Finding the pressure at which TiB2 (P6/mmm) reaches a target density

Exercise: at which pressure does the density of TiB2 (P6/mmm) reach 4.67 g/cm³, within 0.01 g/cm³? Calculations with CHGNet 0.3.0 in the chgnet package answer this. The available settings are limited to 0, 4, 8, 12 and 16 GPa.

At 0 GPa, the first run gives 4.50 g/cm³. Because pressure raises the density, a result that is too low calls for 8 GPa next. It gives 4.61 g/cm³. By a straight line through the last two runs, the target lies at about 12.4 GPa. Running 12 GPa, the closest available, yields 4.67 g/cm³. This is within the tolerance, and the search stops here, after three runs.

The complete sequence of runs is given in the table that follows.

| pressure (GPa) | density (g/cm³) |
|---|---|
| 0 | 4.50 |
| 8 | 4.61 |
| 12 | 4.67 |